The target was a mean nearest-neighbour distance of 2.5718 Å, within 0.0010 Å, for Al2GaSb2As (P3m1), to be reached by choosing the biaxial strain in the (10-10) plane. The calculations were done with PET-OMAD-S in UPET. Only 0, +1, +2 and +3 % were available as settings for the runs.

The first calculation was done at +1 % and gave 2.5643 Å. The value so far was too low. Since stretching a crystal usually moves its atoms apart, the next run used +3 %, which gave 2.5802 Å. From the last two runs, a linear estimate placed the target near +1.9 %. The closest setting that could be used was +2 %, where the value was 2.5722 Å. This met the target within the tolerance. In all, three runs were made.